We want the thickness of a hydrogen-capped film with (110) faces at which Si (diamond) has an electron affinity of 3.10 eV. A deviation of up to 0.02 eV is acceptable. The calculations use HSE06 in Quantum ESPRESSO 7.5. Before these calculations, all structures had been relaxed with PBEsol. Runs are available only at 5.8, 7.7, 9.6 and 11.5 Å.

At 11.5 Å, the first run yields 3.47 eV. The search starts at the edge of the range of settings. That first value is already too high. So every remaining candidate lies on one side. Next comes 7.7 Å. The result is 3.29 eV. The value moved toward the target but did not reach it. We continue to 5.8 Å, which gives 3.10 eV. This falls within the tolerance. No further runs are needed.